One candidate at a time, the shear modulus of 8 crystals of space group I4/mmm is calculated with PBEsol in VASP until one comes to 29.9 GPa within 4.0 GPa.

The table sets out the volume per atom of every candidate, as known from earlier calculations.

| candidate | volume per atom (Å³) |
|---|---|
| Pt3Re | 14.73 |
| SrCu2Ge2 | 18.01 |
| Nb2Ru | 16.15 |
| Sc3InN4 | 11.56 |
| Mg3Pb2As2O2 | 18.25 |
| LaRu2P2 | 17.05 |
| HfNb2N3 | 10.83 |
| Rb2PtH4 | 20.25 |

In crystals of space group I4/mmm, as earlier results show, a lower shear modulus mostly accompanies a larger volume per atom. The search uses this as a guide.

1. The search starts with LaRu2P2, which gives 75.9 GPa.
2. As the value is above the target, Rb2PtH4 is chosen next for its larger volume per atom of 20.25 Å³. It yields 7.1 GPa.
3. A straight line through the last two results puts the target at a volume per atom of about 19.19 Å³. Of those left, Mg3Pb2As2O2 comes nearest (18.25 Å³) and gives 42.8 GPa.

Search closed without a match. On the results so far and the rule guiding the search, the wanted crystal should have a volume per atom between 18.25 Å³ and 20.25 Å³, but none of the untried candidates falls within that range. The nearest result was that of Mg3Pb2As2O2, at 42.8 GPa.